Search over biaxial strain in the (010) plane for a given volume per atom of NaLi2Bi3S6 (C2/m)

This part of the data set records a search for the biaxial strain in the (010) plane that brings the volume per atom of NaLi2Bi3S6 (C2/m) to 23.7 Å³, to within 0.1 Å³, using calculations with PBE in Quantum ESPRESSO 7.5. Calculations in this data set can be run only at -1.5, 0, +1.5 and +3 %, and no intermediate settings are available.

The search begins at 0 %, where the result is 22.7 Å³. The result up to here was too low. Given that stretching a crystal usually gives it more volume, the appropriate next setting was +1.5 %, and it gave 23.2 Å³. A linear estimate from the last two runs places the target near +3.0 %, so the next run is made at the nearest available setting, +3 %. It yields 23.7 Å³. With this the search was complete, since the result is within the tolerance.